# Al3Pd4Ge (R3): matching a target density by adjusting the share of Pd replaced by Pt

We want to find the share of Pd replaced by Pt that brings the density of Al3Pd4Ge (R3) to 13.36 g/cm³, give or take 0.20 g/cm³, using PBEsol in VASP. Runs can be done at 0, 25, 50, 75 and 100 %, but not at any setting in between or beyond.

Our starting point is 75 %, which gives 12.03 g/cm³. The value is below the target, but one run alone cannot tell us which way to move. A second run at 100 % gives 13.23 g/cm³. That falls close enough to 13.36 g/cm³, and the search is done.